Which of 13 crystals that contain zirconium has a volume per atom of 22.63 Å³, within 0.80 Å³? The volume per atom is determined for one candidate at a time with VASP 6.6.1 using PBE. Listed below is the known mean atomic mass of each candidate crystal.

| candidate | structure | mean atomic mass (u) |
|---|---|---|
| YZr2O2 | P-3m1 | 60.7 |
| Zr3S | Cu3Au type | 76.4 |
| Zr3Cd2 | P4/mmm | 99.7 |
| ZrAgO4 | P4/mmm | 43.8 |
| Mg3Zr2CuSi3 | P-62m | 44.8 |
| K2ZrO2 | Immm | 40.3 |
| Zr2C | Fmmm | 64.8 |
| Zr2CuSi2 | P4/mmm | 60.4 |
| Zr2H3 | R-3m | 37.1 |
| ZrPd3Ge2 | P6/mmm | 92.6 |
| Zr5AlN6 | P-6m2 | 47.3 |
| SrZrO2 | P4/nmm | 52.7 |
| ZrBr3 | P6_3/mcm | 82.7 |

Among crystals that contain zirconium, earlier results indicate that a higher mean atomic mass mostly goes together with a larger volume per atom, which served as a guide in selecting the next candidate. The first candidate is Zr2H3, whose volume per atom comes out as 12.67 Å³. Because the last value is too low, Zr2C is chosen next for its higher mean atomic mass of 64.8 u, yielding 16.88 Å³. Since the target is undershot, the next candidate is ZrBr3, whose mean atomic mass is higher at 82.7 u, and it returns 34.09 Å³. The linear estimate points to a mean atomic mass of about 70.8 u, and among the crystals still available Zr3S, at 76.4 u, lies closest. It gives 19.25 Å³. In this case the search was unsuccessful. Its guiding rule and the data gathered indicate that the wanted crystal would have a mean atomic mass between 76.4 u and 82.7 u. Because no untested candidate lies within that interval, the search stopped at this point, with Zr3S's value of 19.25 Å³ as the nearest result.